For SiGe2SnO8 (C2/m), we searched for the biaxial strain in the (001) plane yielding a strain normal to the plane of 1.11 % within 0.10 %, with each run calculated at the r2SCAN level in VASP 6.6.1. Runs can be carried out only at -1, -0.5, +0.5 and +1 %, with no intermediate settings.

A first calculation at -0.5 % gives a value of 0.52 %. It is known that a crystal that is stretched in a plane usually gets thinner across it. As the value reached so far is too low, the search moves to the side this points to, where -1 % gives 1.05 %. This value is within the tolerance, so the search ends after two runs.